The search covers 10 crystals that contain indium. Sought: a volume per atom of 26.4 Å³ within 0.6 Å³, calculated with LDA in CP2K 2026.2, one candidate per run. Known in advance for all candidates: the mean atomic mass.

| candidate | mean atomic mass (u) |
|---|---|
| InB3P2N2 (P-6m2) | 29.7 |
| Ga3InAs4 (P3m1) | 78.0 |
| GaIn5Sb3As3 (Cm) | 102.8 |
| InAgSb2 (P-6m2) | 116.6 |
| InTlSe2 (I4/mcm) | 119.3 |
| Ga2InBiAs2 (P3m1) | 102.2 |
| AlIn2N3 (I-4m2) | 49.8 |
| Al2InAsP2 (P3m1) | 50.9 |
| Y2AlGa3In2N8 (Pm) | 47.2 |
| GaInTeSe (P-6m2) | 97.8 |

Among crystals that contain indium, those with a higher mean atomic mass have mostly had a larger volume per atom in earlier results. The choice follows this trend. Starting with Y2AlGa3In2N8, the volume per atom comes out as 13.6 Å³. A higher mean atomic mass should raise the result. Candidate InAgSb2 (116.6 u) gives 25.3 Å³. Since the value is below the target, InTlSe2 follows, with its higher mean atomic mass of 119.3 u. It gives 26.4 Å³. The target was 26.4 Å³, and this crystal meets it. Search stopped after three runs.